The task is to find, among 9 crystals of four elements, one with an effective electron mass of 0.174 mₑ, to within 0.010 mₑ. Each candidate is calculated separately with SOGGA11 in VASP 6.6.1. Values of the band gap for all candidates, known from earlier calculations, are given here.

| candidate | band gap (eV) |
|---|---|
| Ba2Al3GaO8 (P3) | 4.7 |
| CaAlBiO (P6_3mc) | 1.0 |
| CaAlAsO (P6_3mc) | 2.0 |
| Cd2SiSnP4 (I-4) | 1.2 |
| Zn2GeSnAs4 (I-4) | 0.3 |
| Mg2AlAgS4 (Aem2) | 1.8 |
| Mg2GeSnP4 (I-4) | 1.0 |
| CaAlSbO (P6_3mc) | 1.3 |
| CaAlPO (P6_3mc) | 2.3 |

To choose among the candidates, we use what earlier results for crystals of four elements show: a larger band gap mostly comes with a larger effective electron mass.

The first calculation, for Ba2Al3GaO8, gives an effective electron mass of 0.501 mₑ. That is too high, so the next candidate has a smaller band gap: Mg2AlAgS4, with 1.8 eV. It gives 0.254 mₑ. Since the result lies above the target, we turn to a crystal with a smaller band gap. This is CaAlBiO, at 1.0 eV, and it gives 0.180 mₑ. That is within the tolerance of the target, and this crystal is the one we wanted.